## Ni3CuSn2Bi (Cm): steering its transverse strain with the strain along [001] under uniaxial stress

Which strain along [001] under uniaxial stress brings the transverse strain of Ni3CuSn2Bi (Cm) to 0.9 %, give or take 0.1 %? Runs with PET-OMat-S in UPET settle it. The available runs cover -2, -1, +1 and +2 % and nothing in between.

We start at -1 % and obtain 0.4 %.

The value so far is too low. Since a crystal that is stretched in one direction usually shrinks across it, the next setting to try is -2 %, which gives 0.9 %.

This result falls inside the tolerance, and the search stops here.